The question is at which biaxial strain in the (0001) plane the c-axis lattice thermal conductivity at 300 K of ScAlN2 (R-3m) reaches 26.55 W/(m K). A tolerance of 0.40 W/(m K) is allowed. Calculations with PET-OMAD-S+D3(BJ) in UPET answer it. We can run the calculation at -1.6, -0.8, 0, +0.8 and +1.6 %, and at no other setting.

At 0 %, the first run yields 27.30 W/(m K). This is too high. One run does not show which way to go. A second run at -1.6 % gives 31.93 W/(m K).

Wrong direction. The next run is at +0.8 %, on the other side. It returns 25.28 W/(m K). The target 26.55 W/(m K) lies between the results for 0 % and +0.8 %. No setting exists between these two. Neither result is within the tolerance. The best available is 0 %, giving 27.30 W/(m K). A line through both results meets the target at roughly +0.30 %.